**Formation energy of crystals that contain cadmium and selection of a candidate**

Among 9 crystals that contain cadmium, a crystal with a formation energy of -2.4851 eV/atom ± 0.0300 eV/atom is sought. Candidates are calculated one after another using GPAW at the PBE level.

For guidance, the mean atomic mass of every candidate, known in advance, is tabulated below.

| candidate | structure | mean atomic mass (u) |
|---|---|---|
| Sr4Cd4Pb3Te3 | Cm | 128.89 |
| ZnCd4Te5 | Imm2 | 115.30 |
| Sc3CdC | Pm-3m | 51.86 |
| Mn2CdS4 | spinel | 50.08 |
| RbCd2AsTe | I-4m2 | 102.56 |
| MgCdS2 | P3m1 | 50.21 |
| TiCdSi2O7 | C2 | 29.86 |
| Zn2CdHgSe4 | P-42m | 94.96 |
| CaCdCo4O8 | F-43m | 36.87 |

In earlier results for crystals that contain cadmium, the mean atomic mass and the formation energy mostly rise together: a higher mean atomic mass goes with a higher formation energy. This trend is used in selecting the next candidate.

Mn2CdS4 was calculated first and yielded -0.5447 eV/atom. Since the value was above the target, TiCdSi2O7 was tried next, with a lower mean atomic mass of 29.86 u. The result was -2.4752 eV/atom. With this result inside the tolerance, the search among the crystals was concluded after two runs.